### Dependence of the volume per atom of TiO2 (anatase) on compressive stress along x

The question addressed is at which compressive stress along x the volume per atom of TiO2 (anatase) comes to 11.47 Å³, within 0.01 Å³. It is answered with r2SCAN calculations in the unnamed plane-wave code. The available settings are limited to -5, 0, 1 and 2 GPa.

The first run, at 0 GPa, gives 11.40 Å³. This is too low, and one run does not show which way to go, so a second run is made at 1 GPa. It gives 11.39 Å³. A straight line through the last two runs reaches the target at about -7.0 GPa. The nearest available setting, -5 GPa, gives 11.46 Å³. The result is close enough to 11.47 Å³, so the search is ended. In total, three runs were made.